For FeNi5 (P-3m1), we vary the pressure and calculate the mean nearest-neighbour distance with PBE in VASP until it meets 2.4829 Å, within 0.0020 Å. Our setup supports runs at 0, 2, 4, 6 and 8 GPa only.

The first run, at 0 GPa, gives 2.4901 Å. The current result is too high, and pressure usually brings the atoms closer together. The next run therefore uses 4 GPa and yields 2.4741 Å. A straight line through the last two runs reaches the target at about 1.8 GPa. The nearest available setting is 2 GPa, which gives 2.4818 Å. The result matches the target of 2.4829 Å within the tolerance, and the search stops after three runs.

The table below gives each run in turn, in the order in which it was made.

| pressure (GPa) | mean nearest-neighbour distance (Å) |
|---|---|
| 0 | 2.4901 |
| 4 | 2.4741 |
| 2 | 2.4818 |